**The mean nearest-neighbour distance of ZrO2 (P4_2/nmc) as a function of strain along [110] under uniaxial stress**

We seek the strain along [110] under uniaxial stress for which the calculated mean nearest-neighbour distance of ZrO2 (P4_2/nmc) equals 2.077 Å within 0.001 Å. All runs use PBEsol in Quantum ESPRESSO. The admissible settings are 0, +1, +2 and +3 %, and no values between them are computed.

The search starts at 0 %. The result there is 2.074 Å.

So far the value is too low. It is known that stretching a crystal usually moves its atoms apart. The search therefore moves to +2 %, with the result 2.080 Å.

A linear estimate gives about +1.0 %. The next run uses the nearest available setting, +1 %, and yields 2.077 Å.

This agrees with the target of 2.077 Å to within the tolerance, which ends the search after three runs.

The following table gives the runs in the sequence in which they were carried out.

```
strain (%)  mean nearest-neighbour distance (Å)
0                                         2.074
2                                         2.080
1                                         2.077
```